# TaRe (Cmmm): the strain along [010] under uniaxial stress for a given Fermi velocity

Wanted is the strain along [010] under uniaxial stress at which the Fermi velocity of TaRe (Cmmm) comes to 7.440 ×10⁵ m/s, give or take 0.010 ×10⁵ m/s. The answer comes from calculations with r2SCAN in GPAW. All calculations start from structures relaxed with LDA. Results can be obtained at -0.5, 0, +0.5 and +1 % only.

The search begins at 0 %, which gives 7.512 ×10⁵ m/s. This is too high. One run does not show which way to go, so a second run follows at -0.5 %. It gives 7.556 ×10⁵ m/s. Joined by a straight line, the last two runs reach the target at about +0.82 %. So the next run is at +1 %, the nearest setting available. It gives 7.347 ×10⁵ m/s. A straight line through the last two runs reaches the target near +0.33 %. The nearest available setting is +0.5 %, which gives 7.445 ×10⁵ m/s. This lies within the tolerance. The search ends after four runs.